**Crystals that contain magnesium: screening by band gap**

Which of 14 crystals that contain magnesium has a band gap of 1.705 eV, within 0.100 eV? To answer this, the band gap is computed for each candidate in turn, with r2SCAN in VASP.

For each candidate, the formation energy has been determined in earlier calculations:

| candidate | formation energy (eV/atom) |
|---|---|
| LaYMgO4 (I4mm) | -3.478 |
| Mg2Pb (CdI2 type) | -0.021 |
| Li2MgSn (P6_3/mmc) | -0.360 |
| CaMg3Te8 (R-3) | -0.827 |
| MgBeSe2 (P3m1) | -1.101 |
| Li2MgGa (P6_3/mmc) | -0.172 |
| MgTiAl2O6 (P4/mmm) | -2.660 |
| MgHgPb2As4 (I-4) | -0.098 |
| Ca8MgCdSe10 (P3m1) | -1.916 |
| SrMg2As2 (P-3m1) | -1.166 |
| MgAg2C2O6 (R-3) | -1.475 |
| Mg2Fe3Co3C2 (P-4m2) | 0.075 |
| Mg2AuGe (F-43m) | -0.054 |
| Y2MgO4 (I4/mmm) | -3.464 |

For crystals that contain magnesium, a higher formation energy has in earlier results usually been accompanied by a smaller band gap. The next candidate was selected accordingly. The first candidate is MgHgPb2As4, with a calculated band gap of 0.000 eV. This result is too low, so a crystal with a lower formation energy is taken next: Ca8MgCdSe10, with -1.916 eV/atom. It gives 1.654 eV. Its value lies within the tolerance, and it is thus the crystal sought.